### Finding a crystal of the right density among crystals of three elements

Using MACE-MPA-0 in MACE, we calculate the density of 8 crystals of three elements one at a time until one reaches 4.42 g/cm³, within 0.10 g/cm³. The mean atomic mass is already known for every candidate and is listed below:

| candidate | structure | mean atomic mass (u) |
|---|---|---|
| Sn5Te2Se3 | R-3m | 108.6 |
| Hf3CN | R32 | 112.3 |
| W3MoO12 | P4 | 52.5 |
| CoP2O6 | C2/c | 24.1 |
| Ti2NiRh | P4/mmm | 64.3 |
| Nb2AsP | Cc | 72.9 |
| BaLiAs | P-6m2 | 73.1 |
| Al7GaCu4 | R3m | 42.7 |

For crystals of three elements, earlier results indicate that the mean atomic mass and the density mostly rise together, with a higher mean atomic mass going with a higher density. We let this guide the search.

The first candidate is Nb2AsP, whose density comes out at 7.36 g/cm³. The value is too high. A lower mean atomic mass should help, so we take Al7GaCu4, whose mean atomic mass is 42.7 u, and obtain 4.38 g/cm³. We have therefore found the crystal in question and can stop here.